Which of the crystals of space group P3m1 has the wanted effective hole mass

We look for a crystal among 11 crystals of space group P3m1 whose effective hole mass is 0.518 mₑ, to within 0.030 mₑ. Candidates are calculated one by one with PBE in GPAW.

Earlier calculations provide the band gap for all candidates. They are collected here.

| candidate | band gap (eV) |
|---|---|
| Zn3CdS4 | 1.5 |
| B2PN | 0.4 |
| Mg2Zn2TeSe3 | 0.7 |
| Pb4Te3Se | 1.0 |
| HfSi2C3 | 0.9 |
| Cd8TeSe7 | 0.5 |
| KLiS2 | 1.2 |
| Al4InBN6 | 1.3 |
| Zn3HgSe2S2 | 0.7 |
| Be2CdHgTe4 | 0.8 |
| Zn3CdTe4 | 0.8 |

Earlier results for crystals of space group P3m1 show that those with a larger band gap mostly have a larger effective hole mass. This guides the choice of the next candidate.

Starting with Be2CdHgTe4, we obtain 0.237 mₑ.

The value lies below the target. The next candidate, Pb4Te3Se, has a larger band gap of 1.0 eV and yields 0.368 mₑ.

A linear estimate from the last two results points to a band gap of about 1.2 eV. The closest candidate left is KLiS2, at 1.2 eV. It gives 0.995 mₑ.

The search ends here without a match. Judging by the results so far and the rule that guided the search, the crystal we are looking for should have a band gap between 1.0 eV and 1.2 eV, but none of the candidates not yet computed falls in that range. The closest result came from Pb4Te3Se, at 0.368 mₑ.